This search goes through 10 crystals that contain nickel to find a Sommerfeld coefficient of 0.981 mJ/(K²·mol of atoms), within 0.200 mJ/(K²·mol of atoms). We calculate the Sommerfeld coefficient with PBEsol+DMFT in w2dynamics 1.1.5 on the bands of Quantum ESPRESSO 7.5 for one crystal at a time. The crystal structures come from an earlier relaxation with r2SCAN. DMFT describes the paramagnet at 600 K. For each candidate, the quasiparticle mass enhancement is already known from earlier calculations:

| candidate | mass enhancement |
|---|---|
| NiSiGe (P4/mmm) | 1.08 |
| NiPt4 (I4/m) | 1.34 |
| GaNi3 (Cu3Au type) | 1.72 |
| Ni2CuSn3 (R-3c) | 1.17 |
| Ni2PtSi4 (R-3m) | 1.04 |
| Ba6Ni5S15 (R32) | 1.20 |
| Co6NiPt (Pmm2) | 2.38 |
| Ni3Ru (Cu3Au type) | 1.64 |
| Ni2Pt2W (C2/m) | 1.24 |
| In3Ni2Au (Cmmm) | 1.23 |

Among crystals that contain nickel, a larger quasiparticle mass enhancement mostly goes with a larger Sommerfeld coefficient, as earlier results show. The search uses this to choose its candidates.

1. The first candidate, Ni2Pt2W, gives 1.927 mJ/(K²·mol of atoms).
2. Since the value is too high, we choose Ni2CuSn3, with a smaller quasiparticle mass enhancement of 1.17. The calculation gives 1.131 mJ/(K²·mol of atoms).

This value meets the target of 0.981 mJ/(K²·mol of atoms), so the search has found its crystal.